This part of the work searches over biaxial strain in the (0001) plane for SiC (P3m1) until its density matches 3.08 g/cm³ to within 0.01 g/cm³, using non-SCC DFTB calculations in DFTB+. For now, the set of settings we can run is limited to -1.5, 0, +1.5 and +3 %.

At 0 %, the starting point, the result is 3.16 g/cm³. Our current value is too high, and stretching a crystal usually lowers its density. That tells us which side to search, so the next setting was +3 %, giving 2.98 g/cm³. A linear estimate from the last two runs points to about +1.3 %. The nearest available setting is +1.5 %, and it gives 3.07 g/cm³. At +1.5 % we get 3.07 g/cm³, close enough to 3.08 g/cm³, and the search ends after three runs.